**Finding a prescribed volume per atom within crystals that contain nickel**

Which of 15 crystals that contain nickel has a volume per atom of 21.9 Å³, to within 0.4 Å³? To answer this, the volume per atom is calculated for one candidate at a time, with HSEsol in the unnamed plane-wave code.

As a guide, the table below shows the mean atomic mass of each candidate, known beforehand.

| candidate | mean atomic mass (u) |
|---|---|
| SrNiF6 (R-3m) | 32.54 |
| Fe2NiPt5 (I4/mmm) | 143.22 |
| Ni6Cu2C (Fm-3m) | 54.58 |
| NiIrSi2 (Pmm2) | 76.77 |
| NiRuSi2 (P4mm) | 53.98 |
| BaNiIr2 (R3m) | 145.12 |
| GaNi5P (P4/mmm) | 56.31 |
| Al2Ni5Cu (I4/mmm) | 51.37 |
| Zn2Ni5Cu (I4/mmm) | 60.97 |
| Al3NiCuRh (Amm2) | 51.02 |
| Ca2Ni2O5 (P4/mmm) | 30.84 |
| Al3CoNiCu (Amm2) | 43.69 |
| BaNiCu2 (R3m) | 80.78 |
| InNiSn (half-Heusler) | 97.41 |
| NiMo (Pmma) | 77.32 |

The choice is guided by earlier results for crystals that contain nickel, in which those with a higher mean atomic mass mostly have a larger volume per atom as well. For the first candidate, Al3CoNiCu, the volume per atom comes out at 12.1 Å³. That is too low, so the next candidate is a crystal with a higher mean atomic mass: Fe2NiPt5, whose mean atomic mass is 143.22 u. It gives 13.9 Å³. The result is below the target. We therefore move to a higher mean atomic mass and take BaNiIr2 (145.12 u), which gives 21.7 Å³. The result fits the target, so this is the crystal in question. In all, three runs were made.